# The lattice parameter c of Na2Li2SeO (R3m) versus the pressure, and where it meets the target

Using PBEsol in VASP 6.6.1, I searched for the pressure at which Na2Li2SeO (R3m) has a lattice parameter c of 18.5958 Å, within 0.0600 Å. Settings other than 0, 3, 6 and 12 GPa could not be run, so only those values are covered.

The first run, at 3 GPa, gives 18.8953 Å. Given that pressure usually shortens the lattice parameters and that the result is too high, 12 GPa is next. That run returned 17.9367 Å. Linearly, the last two runs point to about 5.8 GPa. I used 6 GPa, the nearest setting, and got 18.5991 Å. Close enough: the result is within tolerance, and three runs were needed in total.